Target: a volume per atom of 11.54 Å³ ± 0.03 Å³ for ZrHfNbN3 (I4mm). Setting varied: biaxial strain in the (110) plane. Method: MACE-MPA-0, run in MACE. The accessible settings are limited to -2, -1, 0, +1 and +2 %.

The search starts at 0 %, which gives 11.71 Å³. The result so far is too high. As stretching a crystal usually gives it more volume, the search moves to -2 %, which yields 11.39 Å³.

Drawing a straight line through the last two results puts the target near -1.1 %. The run at -1 %, the nearest setting, gives 11.55 Å³. That is within the tolerance. The search stops here, after three runs.